Among 15 crystals of three elements, one is sought whose bulk modulus equals 30.3 GPa within 7.0 GPa. The candidates are calculated one after the other with PET-OMat-S in UPET.

For each candidate, the mean nearest-neighbour distance has already been calculated. The values are as follows.

| candidate | mean nearest-neighbour distance (Å) |
|---|---|
| Zr2Hf2N3 (R3m) | 2.264 |
| Sn4Te3Se (P4/mmm) | 3.112 |
| CaMg2N2 (P-3m1) | 2.228 |
| Li2CuPb (F-43m) | 2.794 |
| MoSiC2 (R3m) | 1.931 |
| KCdF3 (cubic perovskite) | 2.420 |
| Pb5SeS4 (R-3m) | 3.015 |
| MnHgTe2 (R3m) | 2.770 |
| Al5As3P2 (R3m) | 2.426 |
| HgCdTe2 (R3m) | 2.876 |
| Zn2Ni3Sn2 (C2/m) | 2.501 |
| Ni3HgC (Pm-3m) | 2.097 |
| ThAl8Cu4 (I4/mmm) | 2.648 |
| TaNbMo2 (Cmmm) | 2.771 |
| Gd2SiGe (Amm2) | 2.809 |

Among crystals of three elements, the bulk modulus has in earlier results mostly fallen as the mean nearest-neighbour distance rises, and the search is guided accordingly. The first crystal calculated is Li2CuPb, with a result of 44.8 GPa. As the value exceeds the target, the next candidate should have a larger mean nearest-neighbour distance. This is HgCdTe2, at 2.876 Å, which gives 33.2 GPa. This crystal therefore satisfies the condition, and the search ends after two runs.